**Matching a target Drude plasma energy of Pt (fcc) through adjustment of the pressure**

The question considered here is which pressure brings the Drude plasma energy of Pt (fcc) to 9.073 eV, to within 0.030 eV. It is answered by calculations in SIESTA with WC. Runs were possible at 0, 5, 10 and 20 GPa only, and the discussion below is confined to these settings.

At 0 GPa, the initial calculation yields a value of 8.761 eV. The value obtained at the extreme setting used first is too low. This leaves only the settings on one side to be examined, beginning with 5 GPa, for which the calculation gives 8.916 eV. Drawing a straight line through the two most recent results, the target would be met at approximately 10.1 GPa. The calculation is therefore made at 10 GPa, the nearest available setting, and gives 9.091 eV. This is sufficiently close to the target value of 9.073 eV, and the search ends here.

The entries below correspond to the runs just described and are given in the order of execution.

```json
[
  {"pressure (GPa)": 0, "Drude plasma energy (eV)": 8.761},
  {"pressure (GPa)": 5, "Drude plasma energy (eV)": 8.916},
  {"pressure (GPa)": 10, "Drude plasma energy (eV)": 9.091}
]
```